For AlBAsN (P-6m2), the lattice parameter a should come to 3.293 Å, within 0.002 Å, and the task is to find the share of Al replaced by Ga that does this. Calculations are made with PBE+D3(BJ) in VASP 6.6.1. The setup allows runs at 0, 25, 50, 75 and 100 %, with no settings in between or beyond these.

The first run, at 50 %, gives 3.273 Å.

The value is too low, but one point does not show the direction. I try 75 % next, which gives 3.282 Å.

The last step went the right way but not far enough, so the next run is at 100 %. It gives 3.292 Å.

With this result inside the tolerance, the search is complete after three runs.